Screening of crystals that contain ruthenium for a target elastic constant C12

Sought: a crystal, out of 15 crystals that contain ruthenium, whose elastic constant C12 is within 4.00 GPa of 163.80 GPa. Method: PBEsol. Program: VASP. One candidate per run. For each candidate, the formation energy from earlier calculations is as follows.

| candidate | formation energy (eV/atom) |
|---|---|
| SrRuO3 (cubic perovskite) | -1.881 |
| NbAlRu2 (Heusler) | -0.639 |
| Ba2RuSnO6 (Fm-3m) | -2.030 |
| NbPtRu2 (P4/mmm) | -0.410 |
| Zr2RuN (P6_3/mmc) | -1.037 |
| MgRu2 (cubic Laves) | 0.229 |
| SrRu2As2 (I4/mmm) | -0.665 |
| AlCu2Ru (Heusler) | -0.019 |
| TaRuP (half-Heusler) | -0.530 |
| ZnCoRuGe (F-43m) | -0.180 |
| NiRuSi4 (R-3m) | -0.414 |
| NiRu5 (P-6m2) | 0.049 |
| ZrNiRuSi2 (I-4m2) | -0.841 |
| SrRu2P2 (I4/mmm) | -0.955 |
| TiRuTe (half-Heusler) | -0.597 |

For crystals that contain ruthenium, earlier results indicate that the elastic constant C12 is mostly higher when the formation energy is higher. This is used to select candidates.

1. First, Zr2RuN is calculated, giving 115.68 GPa.
2. Too low. Moving to a higher formation energy, ZnCoRuGe (-0.180 eV/atom) is calculated next and gives 165.60 GPa.

With a deviation from 163.80 GPa inside the tolerance, this crystal is the one sought.